Tuning the volume per atom of CdP2 (Pna2_1) by strain along [010] under uniaxial stress

The aim is to find the strain along [010] under uniaxial stress at which CdP2 (Pna2_1) has a volume per atom of 22.039 Å³ to within 0.007 Å³. Each run is a PBEsol+D3(BJ) calculation in VASP. Calculations are available only at -1.5, -1, -0.5 and 0 %.

The first run, at 0 %, gives 22.129 Å³.
The value so far is too high. Since stretching a crystal usually gives it more volume, the next run uses −0.5 %, which gives 22.095 Å³.
The last two runs, joined by a straight line, point to about −1.32 %. At −1.5 %, the nearest setting available, the result is 22.027 Å³.
With the target bracketed by the runs at −1.5 % and −0.5 %, the run at −1 % gives 22.061 Å³.
No available setting reaches the target of 22.039 Å³ within the tolerance. The target lies between the results at the neighbouring settings −1.5 % and −1 %, but neither is close enough. The closest is −1.5 %, with 22.027 Å³. A straight line between the two results reaches 22.039 Å³ at about −1.32 %.